Among 13 crystals of three elements, one was sought with a minimum direct gap of 2.79 eV, within 0.10 eV. The TPSS calculations, run in VASP, took one candidate at a time. The atomic positions and cells came from an earlier relaxation with PBEsol.

The known mean atomic mass of the candidates is shown in the following table.

```
candidate         mean atomic mass (u)
KBrO3 (P2_1/m)                    33.4
AlGaO3 (R3m)                      28.9
GaAlN2 (P3m1)                     31.2
Nb2Cd2O7 (Fd-3m)                  47.5
YNbO4 (P-4m2)                     41.0
MgCd5Te6 (P3m1)                  112.7
YbPbSe2 (R-3m)                   134.5
In2Ge2O7 (C2/m)                   44.3
ZrHfO4 (P-4m2)                    55.6
LiTaO3 (Pnma)                     47.2
AlGa7N8 (P3m1)                    39.2
ScInO3 (R3c)                      41.6
Cd5Te4Se (R3m)                   115.1
```

Previous calculations on crystals of three elements had shown a tendency for the minimum direct gap to be smaller when the mean atomic mass was higher. That tendency guided which candidate came next.

The calculation for Nb2Cd2O7, the first candidate, gave 2.46 eV. The value was too low, pointing to a lower mean atomic mass. The next candidate, AlGa7N8 with 39.2 u, gave 2.04 eV. The result for AlGa7N8 moved away from the target, against the rule of thumb, so the mean atomic mass was not all that counted. The search went on. With the result too low, the next pick was AlGaO3, whose mean atomic mass was lower at 28.9 u. It gave 3.11 eV. A linear estimate from the last two results pointed to a mean atomic mass of roughly 32.0 u. The closest candidate left was GaAlN2 (31.2 u), which gave 2.69 eV. That was close enough to 2.79 eV, so this crystal was the one the search had been looking for. It took four runs.